Computational search for a given change in volume per atom in copper-doped crystals that contain germanium

The change in volume per atom of 8 copper-doped crystals that contain germanium is computed candidate by candidate at the r2SCAN+rVV10 level in the unnamed plane-wave code until a value of −0.774 % within 0.040 % is obtained. Values of the distance to the site's neighbours from earlier calculations are given below for all candidates.

```
candidate	crystal structure	defect	mean distance to neighbours (Å)
SiGe	zinc blende	Cu-doped, cell of 54 atoms	2.351
MgGeAs2	I-42d	Cu-doped, cell of 40 atoms	2.348
Ti3NbSi2Ge2	Pm	Cu-doped, cell of 32 atoms	2.769
Ge2SnSb2Te6	R3m	Cu-doped, cell of 33 atoms	2.546
GeSe	Pnma	Cu-doped, cell of 32 atoms	2.318
Ge3N4	P6_3/m	Cu-doped, cell of 42 atoms	1.880
SrNi2Ge	P6_3/mmc	Cu-doped, cell of 32 atoms	2.450
GeS	Pnma	Cu-doped, cell of 32 atoms	2.202
```

Earlier results for copper-doped crystals that contain germanium show that a larger distance to the site's neighbours mostly goes with a smaller change in volume per atom, and this trend is used to guide the choice of candidates.

Calculation of the first candidate, Cu-doped GeS, gives −0.548 %. Since this result is too high, a crystal with a larger distance to the site's neighbours is selected next: Cu-doped GeSe, with 2.318 Å, which gives −0.181 %. The value obtained for Cu-doped GeSe does not follow the expected trend, suggesting that factors other than distance to the site's neighbours play a role. Further candidates are calculated. A larger distance to the site's neighbours is sought next because the value is too high, and Cu-doped Ge2SnSb2Te6, with a distance to the site's neighbours of 2.546 Å, gives −0.640 %. As the result is too high, Cu-doped Ti3NbSi2Ge2 is calculated next, its distance to the site's neighbours of 2.769 Å being larger. It yields −0.780 %. The target of −0.774 % is thus met by this crystal, and no further candidates were examined.